Adjustment of the density of Pd (fcc) by variation of pressure

At which pressure does Pd (fcc) attain a density of 12.43 g/cm³, within 0.02 g/cm³? The question was addressed by a series of LDA calculations in the unnamed plane-wave code. Runs can be carried out at -2, -1, 0, 0.9, 2.1, 9, 15, 22.5 and 30 GPa and at no other settings.

An initial calculation at 9 GPa resulted in 12.95 g/cm³.

As the result is too high and pressure raises the density, the search was moved accordingly. With 0 GPa, 12.49 g/cm³ was obtained.

Joining the last two results by a straight line puts the target at roughly -1.17 GPa. At -1 GPa, the nearest available setting, the result was 12.43 g/cm³.

This lies within the tolerance, and the search was completed.